# Which share of Ti replaced by Hf brings the volume per atom of Y4Ti3SnO14 (R-3m) to a set value?

You vary the share of Ti replaced by Hf for Y4Ti3SnO14 (R-3m) until its volume per atom comes to 13.0 Å³ within 0.1 Å³. The calculations run in SIESTA with PBE. You can run the calculation only at 0, 33.3, 66.7 and 100 %.

You start at 100 % and obtain 13.3 Å³. The first value is too high, and the setting behind it already lies at the edge of the range. The remaining candidates all lie on one side, and 33.3 % comes next. It yields 12.7 Å³.

A straight line through the two latest points meets the target at roughly 67 %. At 66.7 %, the nearest setting, the result is 13.0 Å³. With this result the search is complete.